Setting the volume per atom of LuInPd (P-62m) through the biaxial strain in the (0001) plane

Goal: the biaxial strain in the (0001) plane at which LuInPd (P-62m) has a volume per atom of 20.57 Å³, within 0.02 Å³. Calculations with PET-MAD-S 1.6 in UPET. Choice of setting is restricted to -2, -1, 0, +1 and +2 %.

First run at 0 %: 20.63 Å³.
Stretching a crystal usually gives it more volume. With the value too high, this points to -2 %, which gives 20.47 Å³.
A straight line through the last two results points to about -0.7 %. -1 % is the nearest setting and gives 20.56 Å³.
That meets the target of 20.57 Å³ within tolerance after three runs. Search complete.